BaHfAl4 (F-43m): the biaxial strain in the (111) plane for a given volume per atom

This search looks for the biaxial strain in the (111) plane that gives BaHfAl4 (F-43m) a volume per atom of 20.485 Å³ ± 0.040 Å³. The runs are made with MACE-MPA-0 in MACE. The available settings are limited to -1, 0, +1 and +2 %.

The search begins at 0 %, which gives 20.732 Å³. So far the value is too high. It is known that stretching a crystal usually gives it more volume. This points to −1 % as the next setting. The result is 20.499 Å³. This matches the target of 20.485 Å³ within the tolerance. The search stops here.